Finding the pressure at which AlBN2 (P-3m1) attains a target band gap

I searched for the pressure at which the calculated band gap of AlBN2 (P-3m1) equals 1.95 eV within 0.02 eV. All runs used LDA in GPAW. All structures had first been relaxed using PBE+D3(BJ). Only a fixed set of settings could be run, namely 0, 0.5, 1 and 2 GPa.

A first run at 0 GPa resulted in 2.06 eV.

At the extreme setting used first, the result came out too high. This left settings on one side only, and the following run, at 0.5 GPa, gave 1.95 eV. The result meets the target of 1.95 eV within the tolerance, which ended the search after two runs.